There are 8 crystals with the antifluorite structure to choose from, and the goal is a Fermi velocity of 4.6 ×10⁵ m/s within 0.3 ×10⁵ m/s. Candidates are calculated in turn with LDA in FLEUR. Before these calculations, the structures had been relaxed with PBE. Every candidate has a known mean atomic mass, shown in the following table.

```
candidate	mean atomic mass (u)
Al2Pt	83
Pt2Si	139
Ag2Ru	106
Fe2Ni	57
Ga2Pt	112
Ni2Si	48
In2Pt	142
Ir2P	138
```

In earlier results for crystals with the antifluorite structure, the mean atomic mass and the Fermi velocity mostly rise together. A higher mean atomic mass therefore points to a higher Fermi velocity, and that guides the choice. For Pt2Si, the first candidate, the result is 5.1 ×10⁵ m/s. That is too high, so the next pick has a lower mean atomic mass: Ir2P, with 138 u. It gives 9.6 ×10⁵ m/s. The result for Ir2P moved away from the target, against the rule of thumb, so the mean atomic mass is not all that matters here. The search goes on. To bring the value down, the next candidate has a lower mean atomic mass: Al2Pt (83 u). The result is 9.9 ×10⁵ m/s. Against the rule of thumb, Al2Pt took the value further from the target. Clearly the mean atomic mass does not decide everything, and the search continues. To bring the value down, the next candidate has a lower mean atomic mass: Ni2Si (48 u). The result is 4.4 ×10⁵ m/s. The value is acceptably close to 4.6 ×10⁵ m/s, which makes this crystal the answer.